Among 13 crystals of space group Pmm2, which one has a maximum atomic spin moment of 3.67 μB, within 0.10 μB? To answer this, we calculate the maximum atomic spin moment with PBEsol in GPAW, one candidate after another.

For each candidate, the mean nearest-neighbour distance has already been calculated. We collect these values here.

| candidate | mean nearest-neighbour distance (Å) |
|---|---|
| MnCoNiPd | 2.4656 |
| Ni2PdPt | 2.5591 |
| CoNiSi2 | 2.3430 |
| BaFeTeS | 2.6398 |
| CoCuAg2 | 2.6330 |
| CoCuRu2 | 2.5579 |
| MnFePdPt | 2.6638 |
| KTiSeO | 2.2385 |
| MnNi2Pt | 2.5274 |
| MnFeW2Si4 | 2.3954 |
| TiTlSeO | 2.3111 |
| TiHClO | 1.6423 |
| MnAg3 | 2.8145 |

The choice is guided by a trend. For crystals of space group Pmm2, those with a larger mean nearest-neighbour distance mostly show a larger maximum atomic spin moment.

We begin with TiTlSeO. The result is 0.15 μB. This is too low. The next candidate should have a larger mean nearest-neighbour distance. We take MnAg3, with a mean nearest-neighbour distance of 2.8145 Å. It gives 3.69 μB. The result matches the target of 3.67 μB. This crystal is the one sought.